Density of BaAgAs (P6_3/mmc) as a function of biaxial strain in the (10-10) plane

This record follows a search for the biaxial strain in the (10-10) plane that brings the density of BaAgAs (P6_3/mmc) to 6.518 g/cm³, within 0.030 g/cm³. All runs used r2SCAN in VASP. Results can be looked up for the settings -3, -1.5, 0, +1.5 and +3 %, but not for any intermediate setting.

We start at 0 %, which gives 6.372 g/cm³. Given that the value is too low and that stretching a crystal usually lowers its density, the appropriate next setting is -1.5 %. It yields 6.513 g/cm³. With 6.513 g/cm³ at -1.5 %, the target of 6.518 g/cm³ is met, after two runs.